Matching a target mean nearest-neighbour distance within a set of crystals that contain tin

Which of 15 crystals that contain tin has a mean nearest-neighbour distance of 3.5341 Å, within 0.0400 Å? We calculate the mean nearest-neighbour distance with MACE-MPA-0 in MACE, one candidate after another. The table below lists the known mean atomic mass of every candidate.

| candidate | mean atomic mass (u) |
|---|---|
| Sn3PbSe4 (Pm-3m) | 109.9 |
| Ta4GeSnC4 (P3m1) | 96.3 |
| MgSnS2 (Pmmm) | 51.8 |
| Ag12Sn3Sb (Pmm2) | 110.8 |
| Si2Ge3Sn (Imm2) | 65.5 |
| Ba2FeSnO6 (P4/mmm) | 54.5 |
| HgSn3Se4 (R-3m) | 109.1 |
| ZnSnO2 (R3m) | 54.0 |
| Ba2Sn (Pnma) | 131.1 |
| SrHf2SnO6 (Pmm2) | 65.9 |
| Hf3Si2GeSn2O16 (Pmm2) | 48.2 |
| CuSnO3 (C2/m) | 46.1 |
| VCu2Sn (Ama2) | 74.2 |
| Si5GeSn2C2 (Cm) | 47.4 |
| Sn2Pb4P2O13 (Imm2) | 63.6 |

Earlier results for crystals that contain tin show that those with a higher mean atomic mass mostly have a larger mean nearest-neighbour distance. This guides the choice of candidates.

Our first calculation, for VCu2Sn, gives a mean nearest-neighbour distance of 2.5922 Å. The value falls short of the target, so we move to Ba2Sn, whose mean atomic mass of 131.1 u is higher. It gives 3.5498 Å. This crystal is the one the search looks for, so it ends here.